Search for a target maximum zone-centre phonon frequency without LO shift among crystals of three elements

This section looks for a maximum zone-centre phonon frequency without LO shift of 426.36 cm⁻¹, to within 10.00 cm⁻¹, among 12 crystals of three elements. The maximum zone-centre phonon frequency without LO shift of each candidate is computed separately with PBE+D3(BJ) in the unnamed plane-wave code.

Values of the volume per atom for all candidates were available from earlier calculations and are collected below.

```
candidate  structure  volume per atom (Å³)
GaIn2Se3          P1                27.626
Ti3SeS5         P3m1                18.413
Mo4Se3S5        P3m1                18.169
MgZnCl4         C2/m                21.803
W2SeS3          Pmm2                18.052
GaAuS2         P-6m2                23.144
HfMoS4         P-6m2                19.250
CdHgCl4         C2/m                25.615
NaInCl4         P3m1                24.481
AgSbBr4         P3m1                31.130
Nb2Mo2O11       R-3m                15.677
ScGaTe3         P3m1                30.597
```

The choice is guided by earlier results for crystals of three elements, in which a larger volume per atom mostly coincides with a lower maximum zone-centre phonon frequency without LO shift.

A first calculation for MgZnCl4 gives 324.70 cm⁻¹. This is too low, so a crystal with a smaller volume per atom is next: HfMoS4, with a volume per atom of 19.250 Å³. It gives 428.48 cm⁻¹. This result lies within the tolerance, so this crystal is the one looked for.